**How pressure controls the lattice parameter b of Mg7ZnO8 (P2/m)**

Goal of this search: a lattice parameter b of 2.981 Å for Mg7ZnO8 (P2/m), with a tolerance of 0.001 Å. The setting varied is pressure. Calculations use PBE+D3(BJ) in SIESTA. For this search, the available settings are 0, 1.5, 3 and 4.5 GPa. Values in between cannot be calculated.

The first run, at 0 GPa, gives 2.998 Å. Here the result is too high. It is known that pressure usually shortens the lattice parameters. Following this, we try 1.5 GPa. It yields 2.989 Å. Next comes a linear estimate. The last two runs point to about 2.8 GPa. At 3 GPa, the closest setting, the result is 2.981 Å. That is close enough to 2.981 Å. The search stops after three runs.

The table below lists every run described above, in the order in which it was made.

<table>
<tr><th>pressure (GPa)</th><th>b (Å)</th></tr>
<tr><td>0</td><td>2.998</td></tr>
<tr><td>1.5</td><td>2.989</td></tr>
<tr><td>3</td><td>2.981</td></tr>
</table>